Using Quantum ESPRESSO with LDA, we calculate the band gap of 14 crystals of space group Pm that contain sulfur, one at a time, looking for a value of 0.447 eV within 0.030 eV. Structural relaxation was done beforehand, with rev-vdW-DF2. The mean atomic mass needs no calculation, as it is known for all candidates. It is shown in the table below.

| candidate | mean atomic mass (u) |
|---|---|
| Mo4Se5S3 | 72.9 |
| WTeS | 114.5 |
| Pb4TeSeS2 | 137.4 |
| Ge4S3O | 50.3 |
| Pt3MoTe3Se4S | 117.7 |
| Ge7SnSe6S2 | 72.8 |
| Mo4Se7S | 80.7 |
| PtMo3Te3Se4S | 101.1 |
| WMo3Te6S2 | 108.5 |
| Ge7SnTe2Se5S | 81.8 |
| Mo4Te2Se3S3 | 81.0 |
| HfPtTe2S2 | 115.5 |
| Mo4Te3Se3SO | 87.6 |
| Ge4TeSe2S | 76.0 |

To guide the choice, we rely on earlier results for crystals of space group Pm that contain sulfur: where the mean atomic mass is higher, the band gap is mostly smaller.

1. First, HfPtTe2S2 is calculated, giving a band gap of 0.000 eV.
2. The result is below the target, so we move to a crystal with a lower mean atomic mass. We choose Mo4Te2Se3S3 (81.0 u), which gives 0.641 eV.
3. The last two results, joined by a straight line, point to a mean atomic mass near 91.4 u. We therefore try Mo4Te3Se3SO (87.6 u), the nearest remaining candidate, and obtain 0.000 eV.
4. From a straight line through the two most recent results, we need a mean atomic mass of about 83.0 u. Ge7SnTe2Se5S, with 81.8 u, is the closest of the remaining candidates and gives 0.472 eV.

That matches the target of 0.447 eV within the tolerance, and the search is complete after four runs.